# Share of Se replaced by Bi as a means of setting the lattice parameter a of InAgSe2 (R-3m)

For InAgSe2 (R-3m), the question is which share of Se replaced by Bi brings the lattice parameter a to 3.9545 Å, within 0.0010 Å. This is answered by calculations with PBEsol in the unnamed plane-wave code. Runs are limited to 0, 3.85, 7.14 and 12.5 %, and no intermediate settings are available.

At 12.5 %, the starting point, the result is 3.9695 Å. At the extreme setting used first, the value was too high. Settings on one side are therefore the only ones left, and 3.85 % was tried next. It gave 3.9539 Å. The result is within the tolerance of the target value, so no further runs are needed. Between the runs, the value 3.9545 Å itself would correspond to roughly 4.18 %.